**Finding the strain along [11-20] under uniaxial stress at which MgTl3 (P6_3/mmc) reaches a given energy above the undeformed crystal**

The target is an energy above the undeformed crystal of 0.9 meV/atom for MgTl3 (P6_3/mmc), within 0.1 meV/atom, and the setting to find is the strain along [11-20] under uniaxial stress. The runs used LDA in Quantum ESPRESSO. Runs are possible only at -3, -1.5, +1.5 and +3 %.

Run one, at +3 %: -0.3 meV/atom.

With the first run at the limit of the range giving a value that was too low, every remaining setting lies on one side of it. Next in line was +1.5 %, which gave -0.2 meV/atom.

Since the last step helped but not enough, the next setting is -1.5 %, which gives 0.1 meV/atom.

Still short of the target in the right direction. A run at -3 %, further on, gives 0.9 meV/atom.

This lies within the tolerance of the target, which ends the search.